To find the strain along [100] under uniaxial stress at which the uniaxial stress of SiO2 (C222_1) is −0.52 GPa, within 0.06 GPa, I ran a series of calculations with PBE in VASP. The settings open to us are -1, -0.5, +0.5 and +1 %, and no other values can be run.

I started at −0.5 % and got −0.28 GPa.

The value so far was too high, and since more stretching needs more tensile stress, the next setting had to lie on the side that corrects this. I chose −1 %, which gave −0.55 GPa.

This run, at −1 %, gave −0.55 GPa, which is close enough to −0.52 GPa, and so two runs were enough.

Interpolating between the runs, exactly −0.52 GPa would be reached at about −0.944 %.